A target effective electron mass among crystals that contain gallium

Among 9 crystals that contain gallium, the aim is to find one with an effective electron mass of 0.49 mₑ, within 0.01 mₑ, calculating one candidate at a time with PBE in VASP. From earlier calculations, the band gap is available for every candidate. These values appear in the table that follows.

```
candidate      structure  band gap (eV)
MgAlGaO4             R3m           2.77
CaGaGeH             P3m1           0.46
Al2GaSbAs2            Cm           0.66
YAl4Ga2InO12          R3           2.81
CaAl2Ga2O7           P-1           3.18
Al2Ga3Sb2As2P         Cm           0.33
YGaO3               R-3c           3.71
Ga2B3P2N3             Cm           1.08
Y2AlGa3In2N8          Pm           0.92
```

As earlier results for crystals that contain gallium show, those with a larger band gap tend to have a larger effective electron mass, which serves as a guide in choosing candidates. Starting with CaAl2Ga2O7, the calculation gives 0.40 mₑ. Next comes YGaO3, chosen for its larger band gap of 3.71 eV because the last result was too low, and it yields 0.49 mₑ. This crystal is therefore the one that was sought.